# The mean nearest-neighbour distance of CuHg3S4 (Pmm2) and the biaxial strain in the (010) plane needed to reach a given value

We now ask at which biaxial strain in the (010) plane the mean nearest-neighbour distance of CuHg3S4 (Pmm2) reaches 2.3738 Å, to within 0.0010 Å, and we answer this with calculations using PET-OMAD-S in UPET. We should keep in mind that runs are possible only at -2, -1, 0, +1 and +2 %.

Our first run is made at 0 % and returns 2.3890 Å. To correct a value that is too high, we use the fact that stretching a crystal usually moves its atoms apart. It points to −2 % as the next setting, for which we find 2.3741 Å. Since this is within the tolerance of the target, the search ends at this point.